# Screening films that contain aluminium for a required work function

Target: a work function of 3.95 eV, within 0.04 eV. Candidates: 16 films that contain aluminium. Method: PBEsol in GPAW, one crystal per run.

Earlier calculations give the following values of mean nearest-neighbour distance for the candidates:

| candidate | crystal structure | film | mean nearest-neighbour distance (Å) |
|---|---|---|---|
| TiAl3(111) | Cu3Au type | 6.8 Å | 2.735 |
| AlAg(11-20) | R-3m | 10.2 Å | 2.721 |
| MgScAl2(111) | – | 8 Å, Al at the surface | 3.003 |
| LiAl(110) | Fd-3m | 8.9 Å | 2.707 |
| Al2Au(111) | antifluorite | 10.4 Å | 2.584 |
| AlPb(100) | C2/m | 21.1 Å | 2.967 |
| AlCoRu(001) | Cmcm | 4.2 Å | 2.429 |
| Al2Cu3(001) | C2/m | 10.3 Å | 2.453 |
| Al5As3P2(11-20) | – | 9 Å, P at the surface | 2.480 |
| Al3Rh(110) | P4/mmm | 4.0 Å | 2.583 |
| ZnAl2(001) | Immm | 4.2 Å | 2.776 |
| Sc3Al(0001) | P6_3/mmc | 9.9 Å | 2.988 |
| MnAl(110) | P4/mmm | 11.6 Å | 2.565 |
| Li4AlCu2Ag(11-20) | R-3m | 4.2 Å | 2.516 |
| Al3Ru2(101) | I4/mmm | 6.0 Å | 2.493 |
| TiAl2(010) | Pmmn | 9.4 Å | 2.755 |

In earlier results for films that contain aluminium, candidates with a larger mean nearest-neighbour distance mostly showed a smaller work function. That trend guides the selection here.

Run 1: Sc3Al(0001), giving 3.79 eV. Since the value is too low, the next choice is AlPb(100), whose mean nearest-neighbour distance of 2.967 Å is smaller. It yields 3.94 eV. AlPb(100) meets the target with 3.94 eV.